Determination of the strain along [001] under uniaxial stress that yields a target transverse strain in NbW6 (Fmmm)

We determine the strain along [001] under uniaxial stress at which the transverse strain of NbW6 (Fmmm) reaches -0.31 % to within 0.03 %, using PBE calculations performed with VASP. Calculations could be carried out only at -1, -0.5, +0.5 and +1 %.

A first calculation is made at +0.5 %, giving -0.15 %.

The value obtained so far is too high. Since a crystal that is stretched in one direction usually shrinks across it, the next run used +1 %, which gave -0.29 %.

The result agrees with the target of -0.31 % within the tolerance, which concludes the search.